The aim here is to find the shear strain between [001] and [010] at which the mean nearest-neighbour distance of La11In9Ni4 (Cmmm) comes to 3.0497 Å, within 0.0006 Å. Each step is a MACE-MPA-0 calculation run in MACE 0.3.16. Since calculations could be done at 0, +1.12, +2.25 and +3.38 % only, the question must be answered among these values.

We begin at 0 % and obtain 3.0513 Å. The first run used a setting at the end of the available range, and its result was too high. Only settings on one side therefore remain, and the next to try is +1.12 %, which gives 3.0483 Å. The target of 3.0497 Å lies between the results for 0 % and +1.12 %, which are neighbouring settings, but neither result is within the tolerance. The closer of the two is +1.12 %, at 3.0483 Å. A straight line between them would reach the target at about +0.6 %.